# Selection of crystals of space group R3m that contain phosphorus by volume per atom

The target is a volume per atom of 19.34 Å³, with a tolerance of 0.60 Å³. The candidates are 13 crystals of space group R3m that contain phosphorus. The volume per atom comes from PBEsol calculations in the unnamed plane-wave code, one crystal at a time.

For all candidates, the mean atomic mass is known in advance. It is listed here.

```
candidate  mean atomic mass (u)
NbVPC                     46.71
Al2GaB2P5                 30.02
CdGeAsP                   72.73
Ga7As5P2                  66.04
GaIn3SbP3                 78.61
In4SbAsP2                 89.74
Cr3PO7                    27.18
Ga3In2P5                  59.37
CdGeBiP                  106.25
Ag4PbP10                  63.23
CdGeSbP                   84.44
InBAsP                    57.88
GaB4AsP4                  31.18
```

Among crystals of space group R3m that contain phosphorus, those with a higher mean atomic mass mostly have a larger volume per atom. The search uses this as a guide. Starting with In4SbAsP2 gives 28.27 Å³. The result is above the target. The next candidate should have a lower mean atomic mass. NbVPC, at 46.71 u, gives 12.26 Å³. The last two points, joined by a straight line, reach the target near a mean atomic mass of 65.74 u. Ga7As5P2 is the nearest candidate left (66.04 u). It gives 21.90 Å³. By a straight line through the last two results, the target lies at a mean atomic mass of about 60.91 u. Among those not yet calculated, Ga3In2P5 is closest, with 59.37 u. Its result is 22.18 Å³. Ga3In2P5 did not behave as the rule of thumb expects. Its result went further from the target. So the mean atomic mass alone does not decide. As the result is too high, we proceed to InBAsP, whose mean atomic mass of 57.88 u is lower. The calculation gives 19.17 Å³. The search ends with this crystal, after five runs. Its result is within the tolerance.